## Tuning the strain normal to the plane of TiVO4 (Cmmm) through the biaxial strain in the (100) plane

To find the biaxial strain in the (100) plane at which TiVO4 (Cmmm) has a strain normal to the plane of 0.9 %, within 0.1 %, a series of PBEsol calculations was run in VASP 6.6.1. Only the settings -2.4, -1.2, +1.2 and +2.4 % were available for the runs.

The first run, at -1.2 %, gives 0.4 %.

At this point the result is too low. It is known that a crystal that is stretched in a plane usually gets thinner across it. This points the search toward -2.4 %, where the value is 0.9 %. The value is close enough to the target, and the search ends after two runs.